### Crystals of four elements screened for a target effective electron mass

Here the question is which of 15 crystals of four elements reaches an effective electron mass of 0.46 mₑ within 0.08 mₑ, answered by calculating one candidate at a time with revPBE in SIESTA. From earlier calculations, the band gap is already known for every candidate. These values are collected below.

| candidate | band gap (eV) |
|---|---|
| BaCaTi2O6 (Cmcm) | 1.8 |
| LuYTa2O8 (P2) | 4.1 |
| Ba2ZrTiO6 (P4/mmm) | 2.1 |
| Ca2ZrSnO6 (P4/mmm) | 2.0 |
| ZnBeCd2Se4 (Pm) | 1.1 |
| BaCa2Ti3O9 (Cmmm) | 1.8 |
| Li2TiWO6 (P4/m) | 1.5 |
| Mg3Cd2Te3Se2 (Cm) | 1.4 |
| Na2TaNbO6 (R3) | 2.6 |
| Ga4TeSe2S (Cm) | 0.6 |
| CaCdSeS (Pmm2) | 1.8 |
| InAgPCl (P3m1) | 0.9 |
| BaSr2Ti3O9 (Cmmm) | 1.7 |
| TiCdSi2O7 (C2) | 2.8 |
| BaCuOF (P4/nmm) | 0.4 |

Earlier results for crystals of four elements show that those with a larger band gap mostly have a larger effective electron mass. This trend guided the choice of candidates.

To begin, TiCdSi2O7 is taken, giving an effective electron mass of 2.08 mₑ.

The value lies above the target. The search therefore moves to Ga4TeSe2S, whose band gap of 0.6 eV is smaller, and obtains 1.48 mₑ.

As the value is above the target, BaCuOF is chosen next for its smaller band gap of 0.4 eV, and it gives 0.45 mₑ.

This matches 0.46 mₑ within the tolerance, and the search ends with this crystal.